Calculations with r2SCAN+SOC in the unnamed code are used to find which of 10 tin-doped crystals reaches a change in volume per atom of 1.535 %, within 0.100 %. We go through the candidates one by one.

Earlier calculations give the distance to the site's neighbours of each candidate. The table below lists these values.

| candidate | crystal structure | defect | mean distance to neighbours (Å) |
|---|---|---|---|
| Ti2InN | P6_3/mmc | Sn-doped, cell of 32 atoms | 3.013 |
| Ti3In | P6_3/mmc | Sn-doped, cell of 24 atoms | 2.935 |
| TiAlCu2 | Heusler | Sn-doped, cell of 32 atoms | 2.694 |
| SiC | R3m | Sn-doped, cell of 40 atoms | 2.073 |
| Ag | P6_3/mmc | Sn-doped, cell of 36 atoms | 2.943 |
| InRh | CsCl type | Sn-doped, cell of 32 atoms | 2.737 |
| TiS | NiAs type | Sn-doped, cell of 36 atoms | 2.651 |
| Hf2Ti5N7 | C2/m | Sn-doped, cell of 28 atoms | 2.187 |
| Al3Ni2 | P-3m1 | Sn-doped, cell of 30 atoms | 2.741 |
| NbAlRu2 | Heusler | Sn-doped, cell of 32 atoms | 2.718 |

Earlier results for tin-doped crystals show that those with a larger distance to the site's neighbours mostly have a smaller change in volume per atom. We use this to guide the choice.

The first candidate is Sn-doped SiC, which gives 2.443 %. Too high. To bring the value down, we move to a larger distance to the site's neighbours. The next candidate is Sn-doped TiS with 2.651 Å, and it gives 3.761 %. The rule of thumb fails for Sn-doped TiS. Its result lies further from the target, so the distance to the site's neighbours does not tell the whole story. We go on. We are above the target, so the next crystal should have a larger distance to the site's neighbours. Sn-doped Ti2InN fits, with 3.013 Å, and gives -0.143 %. A straight line through the last two results puts the target at a distance to the site's neighbours of about 2.857 Å. Of the crystals left, Sn-doped Ti3In comes nearest, with 2.935 Å. It gives -0.194 %. With Sn-doped Ti3In we moved away from the target, not toward it. The distance to the site's neighbours is a guide, not a rule, so the search continues. We are below the target, so the next crystal should have a smaller distance to the site's neighbours. Sn-doped TiAlCu2 fits, with 2.694 Å, and gives 1.546 %. We are now within the tolerance, so this is the crystal the search was meant to find.